# ZrTi3Si4Ge4 (C2): search over strain along [001] under uniaxial stress for a target uniaxial stress

Goal: a uniaxial stress of 2.428 GPa (within 0.300 GPa) for ZrTi3Si4Ge4 (C2), to be reached by adjusting the strain along [001] under uniaxial stress. All runs used PBEsol in Quantum ESPRESSO 7.5. The runs were limited to -1, -0.5, +0.5 and +1 %. No other settings were possible.

First run at -0.5 %: -1.663 GPa.

So far the result was too low. It is known that more stretching needs more tensile stress. On that basis +0.5 % was chosen next. It gave 1.651 GPa.

Right direction, too short a step. Continued to +1 %: 3.263 GPa.

Between the neighbouring settings +0.5 % and +1 % the result crossed the target, 2.428 GPa, but neither run landed within the tolerance. Best result: +0.5 %, giving 1.651 GPa. A straight-line estimate placed the target near +0.74 %.